Calculations with PBE in VASP were used to find, among 12 crystals that contain carbon, one whose Fermi velocity is 3.080 ×10⁵ m/s, within 0.200 ×10⁵ m/s. One candidate was calculated at a time.

The table below gives the mean nearest-neighbour distance for each candidate, as obtained in earlier calculations.

| candidate | mean nearest-neighbour distance (Å) |
|---|---|
| VSnBC (P3m1) | 2.020 |
| CrInCN (P4/mmm) | 2.253 |
| SiGe2C (Pmm2) | 2.083 |
| Ni2CN (P4/mmm) | 2.023 |
| ZrHfCN (R3m) | 2.300 |
| MoSnPbC (P3m1) | 2.268 |
| WC (wurtzite) | 1.988 |
| TaSiC2 (R3m) | 1.969 |
| TaNbSiC (P4/mmm) | 2.408 |
| TiTaC2 (R3m) | 2.063 |
| ZrMoCN (P3m1) | 2.234 |
| MoSiC2 (R3m) | 1.937 |

Among crystals that contain carbon, earlier results indicate that the Fermi velocity is mostly higher where the mean nearest-neighbour distance is larger. This served as a guide in the search.

For MoSnPbC, the first candidate, the Fermi velocity came out as 4.501 ×10⁵ m/s.

Too high a result was obtained, and the next candidate, SiGe2C, was picked for its smaller mean nearest-neighbour distance of 2.083 Å. Its result is 9.095 ×10⁵ m/s.

The rule of thumb did not hold for SiGe2C: its result lies further from the target. So more than the mean nearest-neighbour distance counts, and further candidates were calculated. To bring the result down, MoSiC2 was taken next, as its mean nearest-neighbour distance of 1.937 Å is smaller. It gave 3.009 ×10⁵ m/s.

The tolerance is met, so this is the crystal that was being looked for.